This search goes through 9 crystals of space group P-43m that contain phosphorus, calculating one minimum optical phonon frequency at a time with PBE in Quantum ESPRESSO 7.5, until one comes within 9.0 cm⁻¹ of 160.7 cm⁻¹.

The table below collects the bulk modulus of the candidates, taken from earlier calculations.

```
candidate,bulk modulus (GPa)
B4PN3,276.06
Al4As3P,70.87
B4P3N,185.54
InB3P4,116.39
Al4PN3,148.18
GaB3P4,130.58
Sc3BePS4,80.04
In3BP4,74.12
Al4AsP3,77.31
```

For crystals of space group P-43m that contain phosphorus, a higher bulk modulus has mostly gone together with a higher minimum optical phonon frequency in earlier results, and this helps us decide which candidate to try.

For In3BP4, the first candidate, the calculated minimum optical phonon frequency is 70.5 cm⁻¹.

That is too low. Moving to a higher bulk modulus, we take InB3P4, whose bulk modulus is 116.39 GPa. Its result is 133.2 cm⁻¹.

Drawing a straight line through the previous two points, the target should be near a bulk modulus of 134.93 GPa. The nearest remaining candidate is GaB3P4, at 130.58 GPa, which gives 181.8 cm⁻¹.

After three runs, the search ends without a match. From the results so far and the rule that guided the search, the crystal we are looking for should have a bulk modulus between 116.39 GPa and 130.58 GPa. However, none of the untried candidates falls in that range. The closest result was that of GaB3P4, at 181.8 cm⁻¹.